We have 12 crystals that contain ruthenium. We want one with a c-axis thermal expansion coefficient at 300 K of 11.2 ×10⁻⁶/K, give or take 0.2 ×10⁻⁶/K. Each candidate is calculated separately with PET-OMAD-S in UPET 0.3.1. First, the known values. Earlier calculations give each candidate's shear modulus, as listed here.

```json
[
  {"candidate": "IrRu (WC type)", "shear modulus (GPa)": 194.66},
  {"candidate": "NiIrRu2 (P-6m2)", "shear modulus (GPa)": 146.28},
  {"candidate": "AlRu (NiAs type)", "shear modulus (GPa)": 54.68},
  {"candidate": "CoRuSi2 (P4/mmm)", "shear modulus (GPa)": 98.08},
  {"candidate": "PtRu2 (CdI2 type)", "shear modulus (GPa)": 155.55},
  {"candidate": "IrRu (P-3m1)", "shear modulus (GPa)": 190.91},
  {"candidate": "NbAlRu2 (P4/mmm)", "shear modulus (GPa)": 115.64},
  {"candidate": "IrRu2 (CdI2 type)", "shear modulus (GPa)": 233.23},
  {"candidate": "NiRu2Mo (P-6m2)", "shear modulus (GPa)": 106.55},
  {"candidate": "NiRu3 (P-6m2)", "shear modulus (GPa)": 142.87},
  {"candidate": "CuRu (WC type)", "shear modulus (GPa)": 72.18},
  {"candidate": "RhRu (P-3m1)", "shear modulus (GPa)": 160.74}
]
```

For crystals that contain ruthenium, a higher shear modulus mostly goes with a smaller c-axis thermal expansion coefficient at 300 K. That is what earlier results show. So it guides which candidate we pick. We start with RhRu. The result is 9.1 ×10⁻⁶/K. That is too low. So we want a crystal whose shear modulus is lower. We take NbAlRu2, with a shear modulus of 115.64 GPa. It gives 8.3 ×10⁻⁶/K. With NbAlRu2, we got further from the target. The rule of thumb did not hold here. The shear modulus clearly is not the whole story. We fell short. So we pick AlRu, which has a lower shear modulus of 54.68 GPa. The result is 11.1 ×10⁻⁶/K. That result falls inside the tolerance. The search ends here with this crystal, after three runs.